Locating a crystal with a given ionisation energy among films with (110) faces

Here, 11 films with (110) faces are candidates. One of them should have an ionisation energy of 5.00 eV, within 0.10 eV. The candidates are calculated one by one with PBE, using VASP 6.6.1. For each candidate, band gap has already been calculated. The results are given in the table.

| candidate | crystal structure | film | band gap (eV) |
|---|---|---|---|
| CsKCl2(110) | – | 9 Å, Cs at the surface | 3.97 |
| HgTe(110) | zinc blende | 4.7 Å | 1.25 |
| LaH3(110) | Fm-3m | 5.9 Å | 1.06 |
| SnSe2(110) | I-42d | 17.8 Å | 1.11 |
| Cs2KScCl6(110) | Fm-3m | 15.7 Å | 3.81 |
| BN(110) | – | 9 Å, B at the surface | 2.30 |
| LiBO2(110) | I-42d | 7.4 Å | 5.44 |
| HfReTe2S2(110) | Imm2 | 10.5 Å | 0.18 |
| RbKIBr(110) | P4/mmm | 3.5 Å | 3.91 |
| RbKCl2(110) | – | 9 Å, Rb at the surface | 4.27 |
| Mg2Si(110) | antifluorite | 9.0 Å | 0.55 |

The choice is guided by earlier results for films with (110) faces. In these, a larger band gap mostly went with a higher ionisation energy. The first candidate is Mg2Si(110). Its ionisation energy comes out as 3.86 eV. Too low a value is found. Next comes BN(110), whose band gap is larger, at 2.30 eV. The result is 6.65 eV. By a linear estimate, a band gap of about 1.27 eV is needed. The closest remaining candidate is HgTe(110) (1.25 eV). The result is 5.07 eV. This crystal is accordingly the one looked for, and no further crystals are examined.